Finding the biaxial strain in the (001) plane that gives Rb2PbO3 (Cmc2_1) a chosen volume per atom

At what biaxial strain in the (001) plane does the volume per atom of Rb2PbO3 (Cmc2_1) reach 21.106 Å³, to within 0.070 Å³? We answer this with PBE calculations in Quantum ESPRESSO. Since calculations could be done at -3, -2, -1 and 0 % only, the question must be answered among these values.

We begin at 0 % and obtain 21.320 Å³. -1 % is the next choice: the value is too high, and stretching a crystal usually gives it more volume. It yields 20.977 Å³. No available setting meets the tolerance. The neighbouring settings -1 % and 0 % bracket 21.106 Å³, yet both miss it. -1 % comes closest, with 20.977 Å³, and linear interpolation puts the target at roughly -0.6 %.